At which strain along [001] under uniaxial stress does the volume per atom of WMo3 (P2/m) come to 15.94 Å³, within 0.01 Å³? We settle this by calculations with SevenNet-l3i5 in SevenNet. Calculations are available only at the following settings: -2.4, -1.2, 0, +1.2 and +2.4 %.

At +2.4 %, the first run gives 16.09 Å³. The value so far is too high. Since stretching a crystal usually gives it more volume, the next setting to try is +1.2 %, which gives 16.05 Å³. The last two runs, joined by a straight line, suggest about -2.1 %. We therefore try -2.4 %, the nearest available setting, which gives 15.94 Å³. The result lies within the tolerance of the target value, so no further runs are needed.